Here the search runs over 11 crystals of space group R3m, seeking a density of 4.349 g/cm³ within 0.080 g/cm³. We compute one candidate at a time, with PBE in Quantum ESPRESSO.

The candidates and their known mean atomic masses are as follows.

```
candidate,mean atomic mass (u)
Na2ZrAlBO6,25
In5AsP4,77
GaIn7Sb7As,113
ScTaPd2Pb2,142
In5Sb4P,109
Cd5Te2Se2S,101
Cd5Te4S,110
Ga3BiO7,48
Al2In2As3P,67
MgCdTeS,74
MgZn4O5,37
```

For crystals of space group R3m, previous results suggest that the density is mostly higher where the mean atomic mass is higher. The choice is guided by this. The first candidate is In5Sb4P, with a density of 5.263 g/cm³. The value exceeds the target, so we turn to a crystal with a lower mean atomic mass. For Cd5Te2Se2S, at 101 u, the result is 5.291 g/cm³. Here the rule of thumb fails, since Cd5Te2Se2S moves the result away from the target. We bear in mind that the mean atomic mass is not all that counts and continue. To bring the value down, we pick In5AsP4, whose mean atomic mass of 77 u is lower. This yields 4.752 g/cm³. A linear estimate based on the last two results suggests a mean atomic mass of about 59 u. We therefore calculate Al2In2As3P, whose mean atomic mass of 67 u is the nearest remaining, and find 4.365 g/cm³. This is the crystal we were looking for, and the search ends here.